Target: a minimum direct gap of 2.95 eV, within 0.09 eV. Candidates: 15 crystals that contain bismuth. Each is calculated in turn with PBEsol in CP2K 2026.2. The calculations used structures relaxed earlier with PBE.

The mean atomic mass is available for all candidates. The table shows it.

| candidate | mean atomic mass (u) |
|---|---|
| ScAl2BiO6 (R3) | 40.39 |
| InBiTeS2 (Imm2) | 103.10 |
| ScFe2BiO6 (R3) | 46.16 |
| Ba2TaBiO6 (Fm-3m) | 76.06 |
| TaPb2BiO6 (Fm-3m) | 90.03 |
| LuAl2BiO6 (R3) | 53.39 |
| Sc2AlBiO6 (R3) | 42.19 |
| RbBiO2 (C2/c) | 81.61 |
| Ba2TaBiS6 (Fm-3m) | 85.70 |
| LiBiO3 (R-3c) | 52.78 |
| InBiO3 (Pnma) | 74.36 |
| BiVO4 (I4_1/a) | 53.99 |
| NaBiSeS (Pmn2_1) | 85.75 |
| LaAlBi2O6 (R3) | 67.98 |
| Ba2TaBiSe6 (Fm-3m) | 113.84 |

For crystals that contain bismuth, earlier results link the mean atomic mass to the minimum direct gap. A higher mean atomic mass mostly means a smaller minimum direct gap. Candidates are chosen accordingly.

The first calculation is for ScFe2BiO6. The result is 1.10 eV.

The result falls short. The search moves to a lower mean atomic mass. The candidate is ScAl2BiO6, at 40.39 u. The result is 2.99 eV.

This crystal matches the target of 2.95 eV. The search is complete after two runs.